Volume per atom of Ca2SnPBr3 (P4/mmm) as a function of strain along [100] under uniaxial stress

For Ca2SnPBr3 (P4/mmm), the strain along [100] under uniaxial stress is sought at which the volume per atom equals 29.74 Å³, within 0.03 Å³. Calculations with r2SCAN, carried out in VASP 6.6.1, provide the answer. The available settings are restricted to -0.75, 0, +0.75 and +1.5 %, and no intermediate values can be computed.

A first calculation at 0 % yields 29.59 Å³. At this stage the result is too low. It is known that stretching a crystal usually gives it more volume, and the search therefore moves to +1.5 %, where the value is 29.92 Å³. A straight line through the last two runs reaches the target at about +0.68 %. The nearest available setting is +0.75 %, which gives 29.76 Å³. This value lies within the tolerance, so no further runs are needed.